The question is at which biaxial strain in the (001) plane the density of ZrO2 (P4_2/nmc) reaches 6.051 g/cm³, within 0.010 g/cm³, and PBEsol calculations in Quantum ESPRESSO 7.5 are used to find it. The choice is restricted to 0, +1, +2 and +3 %, since those are the only settings at which runs can be made.

Starting at 0 %, the calculation yields 6.149 g/cm³. The value so far is too high, and since stretching a crystal usually lowers its density, the next setting to try is +1 %, which gives 6.052 g/cm³. This is close enough to the target of 6.051 g/cm³, and the search ends after two runs.